Finding the share of Ni replaced by Pt that gives Ni4Si3Ge (Pm) a chosen volume per atom

For Ni4Si3Ge (Pm), the volume per atom should reach 15.7 Å³, within 0.2 Å³. The share of Ni replaced by Pt needed is found with PET-OMat-S in UPET. Calculations are available only at 0, 25, 50, 75 and 100 %.

The search starts at 0 %, which gives 12.5 Å³. Too low at the end of the range: the first run leaves only one side to search. Running 25 % next gives 13.3 Å³. By a straight line through the last two points the target lies at about 100 %. The run at 100 %, nearest to it, gives 15.7 Å³. This meets the target of 15.7 Å³ within the tolerance after three runs.